# Search for a target density of states near the Fermi level among crystals of space group P3m1

We sought the crystal among 9 crystals of space group P3m1 whose density of states near the Fermi level is 0.068 states/eV per atom, within 0.008 states/eV per atom. The density of states near the Fermi level was calculated for one candidate at a time with PBEsol in GPAW 26.7.0.

The table below lists the volume per atom of each candidate, taken from earlier calculations.

| candidate | volume per atom (Å³) |
|---|---|
| ZrSi3SnC3 | 14.403 |
| TaNb2CN2 | 10.806 |
| TaNbN | 13.299 |
| ZrNb2WN4 | 10.548 |
| InNi2CuSb | 15.534 |
| In4Ag3Au | 20.260 |
| ZrTaWN3 | 10.666 |
| Ta4WCN4 | 10.643 |
| Cd2Sn2TeS3 | 28.750 |

For crystals of space group P3m1, earlier results indicate that the density of states near the Fermi level is mostly lower where the volume per atom is larger. The choice of candidates follows this trend.

We started with ZrSi3SnC3, which gave 0.294 states/eV per atom.

The value was too high. The next candidate, Cd2Sn2TeS3, has a larger volume per atom of 28.750 Å³, and it gave 0.067 states/eV per atom.

It is therefore the crystal that was looked for. The search required two runs.